At which biaxial strain in the (001) plane does the volume per atom of Ni3Mo (Pmmn) come to 11.353 Å³, within 0.020 Å³? This is determined with HSEsol in the unnamed plane-wave code. The accessible settings are limited to 0, +0.8, +1.6 and +2.4 %.

A first run at +0.8 % gives 11.235 Å³.

The result is too low. It is known that stretching a crystal usually gives it more volume, which points to +1.6 %. The run at +1.6 % gives 11.344 Å³. This lies within tolerance, so the search stops after two runs.